**Screening crystals that contain silicon for a particular band gap**

Here, 10 crystals that contain silicon are candidates for a band gap of 5.914 eV, with a tolerance of 0.200 eV. Their band gaps are calculated singly with LDA+U, run in SIESTA, until one fits. The crystal structures used here had previously been relaxed with PBEsol.

Each candidate's mean atomic mass is known from the outset and appears in the table below.

| candidate | structure | mean atomic mass (u) |
|---|---|---|
| ZrSi2O6 | C222 | 27.0 |
| CuSiO3 | R32 | 27.9 |
| TiSi2O6 | C222 | 22.2 |
| Si2GeO6 | C222 | 25.0 |
| TiSiO4 | Cmmm | 23.3 |
| SiO2 | P3_221 | 20.0 |
| SnSiO3 | R32 | 39.0 |
| MgSiO3 | C2/c | 20.1 |
| Si2SnO6 | C222 | 30.1 |
| Si2CO6 | C222 | 18.2 |

In crystals that contain silicon, as earlier calculations show, a higher mean atomic mass mostly coincides with a smaller band gap. The search takes this tendency as its guide.

The first candidate is SiO2, whose band gap comes out as 5.696 eV.

The last result lies below the target, which points to a crystal with a lower mean atomic mass. Si2CO6, at 18.2 u, produces 5.937 eV.

That matches the target of 5.914 eV, so this crystal is the one being looked for.